The question is which shear strain between [1-100] and [11-20] gives ZnS (wurtzite) a band gap of 2.757 eV, with a tolerance of 0.005 eV. r2SCAN calculations in VASP 6.6.1 settle it. The choice is limited to 0, +1.2, +2.4 and +3.6 %, since calculations are possible at these settings and at no others.

The search begins at +3.6 %, with a result of 2.698 eV. The search began at the limit of the available settings, and the result there was too low. With only one direction left open, the next run took +1.2 % and returned 2.759 eV. Since the result is within the tolerance, the search ends.